Target: a mean nearest-neighbour distance of 2.916 Å for Li (bcc), within 0.001 Å. Variable: thickness of a film with (110) faces. Method: PBE in VASP. Only the following settings are available: 7.3, 9.7, 12.1 and 14.6 Å.

A first calculation at 12.1 Å yields 2.910 Å. This is too low. One run does not show the direction. A second run at 9.7 Å gives 2.898 Å. Reverse the direction. The run at 14.6 Å gives 2.916 Å. That meets the tolerance, and the search stops after three runs.